**Screening crystals of space group Imm2 for a given Fermi velocity**

The aim is to find, among 10 crystals of space group Imm2, one with a Fermi velocity of 2.61 ×10⁵ m/s to within 0.20 ×10⁵ m/s. Each candidate is calculated in turn with PBE in FLEUR MaX-R8.1. Structures used here come from earlier relaxations with PBEsol.

The known mean atomic mass of all candidates is listed in the following table.

```
candidate  mean atomic mass (u)
HfVN2                        64
NbWMo2                      117
WMoN2                        77
HfTi3                        81
FeCoNi                       58
ZrVN2                        43
VNiPt                       102
TiNiPt                      101
NbWC2                        75
TaNbC2                       74
```

In earlier results for crystals of space group Imm2, the mean atomic mass and the Fermi velocity mostly rose together, with a higher mean atomic mass matching a higher Fermi velocity. This informs which candidate comes next.

The calculation for ZrVN2, the first candidate, yields a Fermi velocity of 2.00 ×10⁵ m/s.

This is too low, so the next candidate has a higher mean atomic mass: FeCoNi, with 58 u. It gives 2.51 ×10⁵ m/s.

This is within the tolerance, so this crystal is the one sought.